We look for the share of S replaced by Se that brings the mean nearest-neighbour distance of In2S3 (Cc) to 2.52 Å. A deviation of 0.01 Å is allowed. The method is PBEsol, in the unnamed code. Runs are possible only at 0, 33.3, 66.7, 83.3 and 100 %.

At 33.3 %, the first run gives 2.49 Å. The value is below the target. The direction is not yet known. A second run at 66.7 % gives 2.52 Å. This meets the target 2.52 Å. No further runs are needed.